For CrMoN2 (P3m1), the strain along [1-100] under uniaxial stress was sought at which the density equalled 7.991 g/cm³ to within 0.006 g/cm³. The density was calculated with TPSS using VASP 6.6.1. The calculations were restricted to -3, -2, -1 and 0 %, and no other settings were available.

A first calculation was carried out at 0 % and gave 7.950 g/cm³. The current value was too low, and because stretching a crystal usually lowers its density, the search turned to the side this implied. At -1 % the result was 7.991 g/cm³. As this was within the tolerance, the search stopped at that point.